Using UPET with PET-OMAD-S, we looked for the share of Re replaced by Os at which Re (hcp) attains a lattice parameter c of 4.321 Å, accepting results within 0.006 Å. Runs are available at 0, 12.5, 50, 87.5 and 100 % and at no other settings.

Our first calculation was done at 12.5 %. It yields 4.421 Å. The value lies above the target. With only one point we cannot tell the direction, so we tried 87.5 % next and obtained 4.320 Å. This is close enough to 4.321 Å to satisfy the tolerance, and the search stops at this point. For exactly 4.321 Å, interpolating between the runs gives a setting of about 86.8 %.